At what thickness of a film with (11-20) faces does the density of states near the Fermi level of Nb2CN (P3m1) come to 0.563 states/eV per atom, within 0.007 states/eV per atom? Calculations with PBEsol in VASP 6.6.1 provide the answer. I could run the calculations only at the following settings: 4.9, 6.5, 8.1 and 9.8 Å.

My first calculation was made at 8.1 Å and gave 0.545 states/eV per atom. Too low a value and no indication of direction led to a second run, at 4.9 Å, which yielded 0.363 states/eV per atom.

Reversing direction, I calculated at 9.8 Å and obtained 0.562 states/eV per atom. With this value inside the tolerance, I ended the search, having made three runs.